This page records a search for the thickness of a film with (001) faces that brings the density of states near the Fermi level of Ru (fcc) to 1.25 states/eV per atom (tolerance 0.03 states/eV per atom), using PBEsol as implemented in CP2K. Structural relaxation was carried out beforehand with PBE, and the resulting structures were used without further change. Only the following settings can be computed: 3.8, 9.5, 15.2 and 21 Å.

At 3.8 Å, the initial calculation yields 1.86 states/eV per atom. With the first run at the outermost setting and its value too high, only settings on the opposite side are left to consider. The next run, at 15.2 Å, gives 1.35 states/eV per atom. Since the last change was in the correct direction but insufficient, 21 Å is tried next and yields 1.27 states/eV per atom. The tolerance is satisfied with this run, which concludes the search after three runs.